Finding the biaxial strain in the (001) plane that gives PrAlSn (I4_1md) a wanted strain normal to the plane

Calculations with SevenNet-0 in SevenNet 0.13.0 are used to determine the biaxial strain in the (001) plane at which the strain normal to the plane of PrAlSn (I4_1md) comes to -3.133 %, within a tolerance of 0.300 %. A run is possible at each of -3, -1.5, +1.5 and +3 %, and these are the only settings we can use.

We begin at -1.5 %, where the calculation yields 1.727 %. The result up to this point is too high. It is known that a crystal that is stretched in a plane usually gets thinner across it, so the setting has to be shifted accordingly, and with +1.5 % the calculation gives -1.613 %. A linear estimate from the last two runs places the target at roughly +2.9 %, so the next run is at the nearest available setting, +3 %. It gives -3.066 %. The run at +3 % gives -3.066 %, which meets the target of -3.133 %. In total, three runs were needed.